For AlBAs2 (Cm), the biaxial strain in the (001) plane is sought at which the density equals 4.091 g/cm³ to within 0.004 g/cm³. Each run uses PBEsol in VASP. The available settings are limited to 0, +0.5, +1 and +1.5 %.

At 0 %, the first run yields 4.148 g/cm³. So far the value is too high. The next setting, +0.5 %, is chosen on the side indicated by the fact that stretching a crystal usually lowers its density, and it gives 4.119 g/cm³. From a linear estimate through the last two points, the target lies at about +0.98 %. The run at the nearest available setting, +1 %, gives 4.092 g/cm³. This meets the target of 4.091 g/cm³ within the tolerance, and no further runs are needed.